For BaSrTi2O6 (P4/mmm), the mean nearest-neighbour distance should come to 2.121 Å, within 0.003 Å. Calculations with PET-MAD-S 1.6 in UPET determine the biaxial strain in the (110) plane needed. Calculations are available only at the following settings: -3, -2, -1 and 0 %.

The first run, at 0 %, gives 2.126 Å. The value so far is too high. Since stretching a crystal usually moves its atoms apart, the next run moves to -2 %, which gives 2.099 Å.

The results at -2 % and 0 % enclose the target. A run at -1 % gives 2.112 Å. Neither -1 % nor 0 % gives a result within the tolerance, although the target of 2.121 Å falls between them and no setting lies in between. Of the two, 0 % comes closer, with 2.126 Å. A straight line through both results meets the target at roughly -0.4 %.